9 crystals of three elements are candidates. Goal: formation energy 0.144 eV/atom within 0.020 eV/atom. The formation energy of each is computed in turn with PBE in VASP. The table lists the mean atomic mass of each candidate, known beforehand.

| candidate | structure | mean atomic mass (u) |
|---|---|---|
| InAuTe2 | I4/mcm | 141.7 |
| NbGeO4 | Cmmm | 38.3 |
| SrFe2As4 | Fddd | 71.3 |
| Dy2CdCo2 | Pbam | 111.1 |
| TiAlP2 | P-4m2 | 34.2 |
| AlCu2Ir | P4/mmm | 86.6 |
| GaInS3 | R3c | 56.1 |
| YMn4Ni | Cmcm | 61.2 |
| Ti10CrSb5 | I422 | 71.2 |

For crystals of three elements, earlier results indicate that mean atomic masses and formation energies mostly rise together. Candidates are chosen accordingly.

First candidate: SrFe2As4. Its formation energy is -0.340 eV/atom. Below target. AlCu2Ir, whose mean atomic mass is higher at 86.6 u, gives -0.072 eV/atom. The last two results, joined by a straight line, place the target near a mean atomic mass of 98.9 u. Dy2CdCo2, with 111.1 u, is closest of those left. Result: -0.210 eV/atom. Dy2CdCo2 moves the value away from the target. The rule of thumb fails here, and mean atomic mass is not the only factor. The search continues. As the value lies below the target, InAuTe2 is selected, having a higher mean atomic mass of 141.7 u. It gives 0.131 eV/atom. This is the crystal that was sought. The search ends.